This section searches 10 films with (001) faces for one whose ionisation energy is 6.116 eV, within 0.200 eV. Each candidate is calculated separately with PBEsol in GPAW. The band gap of each candidate, known from earlier calculations, is listed in the following table.

| candidate | crystal structure | film | band gap (eV) |
|---|---|---|---|
| BaH2(001) | Pnma | 7.8 Å | 2.53 |
| YN(001) | rock salt | 4.9 Å | 0.53 |
| RbSO2F(001) | P2_1/m | 20.4 Å | 4.01 |
| Ta3In3Se4O8(001) | – | 8 Å, Se at the surface | 0.35 |
| MgZn2O3(001) | Immm | 18.0 Å | 0.96 |
| NbInO4(001) | P2/c | 10.3 Å | 2.69 |
| Zn2Te3O8(001) | C2/c | 5.8 Å | 3.31 |
| SiO2(001) | P4_12_12 | 15.8 Å | 3.84 |
| TiO2(001) | I4_1/amd | 11.9 Å | 1.40 |
| MgF2(001) | rutile | 13.7 Å | 6.11 |

Earlier results for films with (001) faces show that a larger band gap mostly goes with a higher ionisation energy. This tendency guided the choice of candidates. Ta3In3Se4O8(001) is calculated first and gives 5.867 eV. The value falls short of the target. The next candidate therefore has a larger band gap: YN(001), at 0.53 eV, which gives 2.945 eV. The calculation for YN(001) moved the result away from the target, in contradiction to the rule of thumb. The band gap alone does not decide the outcome, and further candidates are calculated. Since the result is too low, RbSO2F(001) is chosen next for its larger band gap of 4.01 eV. Its calculated value is 6.281 eV. This crystal is therefore the one sought.